At which pressure does the volume per atom of Co2Si (P6_3/mmc) come to 10.12 Å³, within 0.03 Å³? This is determined below with PET-OMAD-S in UPET. The settings considered here are restricted to 0, 4, 8 and 16 GPa.

A first calculation at 16 GPa gives 9.70 Å³. It is known that pressure lowers the volume per atom. With the current value too low, the calculation was therefore repeated at 4 GPa, which yielded 10.13 Å³.

With this value, the target of 10.12 Å³ is met within the tolerance, so the search was ended after two runs. By interpolation between the runs, the target of exactly 10.12 Å³ is placed at about 4.28 GPa.